## Search among germanium-doped crystals that contain carbon for a target gap between filled and empty levels

The task is to pick out, from 11 germanium-doped crystals that contain carbon, a crystal whose gap between filled and empty levels is 1.56 eV within 0.10 eV. Candidates are run one after another with PBEsol in VASP 6.6.1. Previously calculated distance to the site's neighbours per candidate:

```
candidate,crystal structure,defect,mean distance to neighbours (Å)
Si4SnC5,Cm,"Ge-doped, cell of 30 atoms",1.977
Si3C5,P-43m,"Ge-doped, cell of 64 atoms",1.920
LiHC2O2,P-1,"Ge-doped, cell of 36 atoms",1.523
CO2,P3_121,"Ge-doped, cell of 27 atoms",1.729
SnC,zinc blende,"Ge-doped, cell of 32 atoms",2.471
SnC3O8,C2,"Ge-doped, cell of 24 atoms",1.753
SiC,wurtzite,"Ge-doped, cell of 36 atoms",2.185
Si5PbC6,Cm,"Ge-doped, cell of 24 atoms",2.005
Y3TlC,Pm-3m,"Ge-doped, cell of 40 atoms",3.413
Ag2CO3,P2_1/m,"Ge-doped, cell of 36 atoms",1.734
Al4C3,R-3m,"Ge-doped, cell of 28 atoms",1.997
```

Past results for germanium-doped crystals that contain carbon: where the distance to the site's neighbours is larger, the gap between filled and empty levels is mostly smaller. Choosing candidates on that basis. Started with Ge-doped CO2. Its gap between filled and empty levels comes out at 5.24 eV. Result above target. Next candidate Ge-doped SnC, whose distance to the site's neighbours of 2.471 Å is larger. It gives 0.26 eV. The last two results, joined by a straight line, meet the target at a distance to the site's neighbours of about 2.277 Å. Of the remaining crystals, Ge-doped SiC (2.185 Å) is closest. It gives 1.51 eV. This crystal meets the target of 1.56 eV. Search ended after three runs.